## Finding the biaxial strain in the (11-20) plane that gives In5P3N2 (R3m) a target mean nearest-neighbour distance

The question is which biaxial strain in the (11-20) plane gives In5P3N2 (R3m) a mean nearest-neighbour distance of 2.2919 Å, within 0.0020 Å. Runs at several settings with r2SCAN in VASP answer it. For reference, the available settings are -3, -2, -1 and 0 %, and no others.

The first run, at 0 %, gives 2.3264 Å. The value so far is too high. Since stretching a crystal usually moves its atoms apart, the next run moves to −2 %, which gives 2.3025 Å.

A linear estimate from the last two runs puts the target near −2.9 %. The closest setting that can be used is −3 %, and it gives 2.2918 Å. The value is now close enough to 2.2919 Å, and the search ends after three runs.